The goal is to find the pressure at which the band gap for HfO2 (fluorite) comes to 4.69 eV, within 0.01 eV. I ran r2SCAN calculations in the unnamed plane-wave code at several settings. Only -2, -1, 0, 1.8, 3, 4.2, 7, 9, 15, 18, 30, 45, 50, 60, 75 and 100 GPa are available as settings for the runs, so intermediate values can't be checked directly.

Starting at 0 GPa, the result is 4.30 eV.

Too low. With only one point it isn't clear which way to move, so I tried 7 GPa next and got 4.37 eV.

From the last two runs, a linear estimate gives about 39.0 GPa. The next run is at 45 GPa, the closest setting available, and it gives 4.63 eV.

A straight-line fit to the last two runs points to about 53.8 GPa. The nearest setting is 50 GPa, with a result of 4.66 eV.

The value moved towards the target without reaching it, so 75 GPa, further along, is next. It comes out at 4.78 eV.

Going by a straight line through the previous two points, the target should be near 56.3 GPa. At 60 GPa, the nearest setting on offer, the result is 4.71 eV.

The target of 4.69 eV falls between the results for 50 GPa and 60 GPa, two neighbouring settings, yet neither one is close enough. 60 GPa comes nearest at 4.71 eV. Interpolating linearly between them puts the target at roughly 56.0 GPa.